We ask at which pressure the band gap of Cs2AgBiIBr5 (I4mm) reaches 1.695 eV, within 0.020 eV. HSE06@PBE calculations in GPAW 26.7.0 answer this. The structures come from an earlier relaxation with PBEsol. Calculations are available only at 0, 2, 4 and 6 GPa.

A first run at 4 GPa yields 1.591 eV.
This falls short of the target. A single run gives no direction. At 6 GPa, the result is 1.494 eV.
A straight line through the last two runs reaches the target at about 1.9 GPa. The nearest available setting is 2 GPa. It gives 1.703 eV.
The result lies within the tolerance. The search ends after three runs.